Reaching a set density in AlGaAsP (R3m) by varying the share of P replaced by Sb

Goal: find the share of P replaced by Sb at which AlGaAsP (R3m) has a density of 4.5 g/cm³ (±0.1 g/cm³). All runs used PBEsol in ABINIT 10.8.3. Runs are only available at 0, 33.3, 66.7 and 100 %.

Starting at 100 %: 4.7 g/cm³.

The value from the first run, at the edge of the available settings, is too high. That leaves one direction only, and 66.7 % gives 4.5 g/cm³.

Close enough to 4.5 g/cm³, so that ends the search after two runs.